Which of the crystals that contain oxygen has the wanted band gap

Here, 12 crystals that contain oxygen are candidates, and the task is to find one whose band gap is 4.2 eV, within 0.2 eV. Band gap is calculated for each in turn with rVV10 in VASP. Structures used here come from an earlier relaxation with r2SCAN.

The mean atomic mass of each candidate is already known and is listed below.

```
candidate  structure  mean atomic mass (u)
BaCaSn2O6     P4/mmm                    51
SrHfAl2O6        R32                    42
Cd2SnO4         Imma                    58
LaScAl2O6      P-3m1                    33
K3NaSe2O8      P-3m1                    30
Sr2TaSnO6     P4/mmm                    57
BiO2        P4_2/mnm                    80
CuAuO2          R-3m                    73
Sr2TiSnO6     P4/mmm                    44
AsO2        P4_2/mnm                    36
InGaZnO4         R3m                    45
SiGeO4            P2                    27
```

The choice is guided by earlier results for crystals that contain oxygen: those with a higher mean atomic mass mostly have a smaller band gap.

The first candidate is AsO2, with a band gap of 0.0 eV.

Since the result is too low, SiGeO4 is chosen for its lower mean atomic mass (27 u). It gives 4.2 eV.

Here the result falls within the tolerance, identifying this crystal as the one looked for.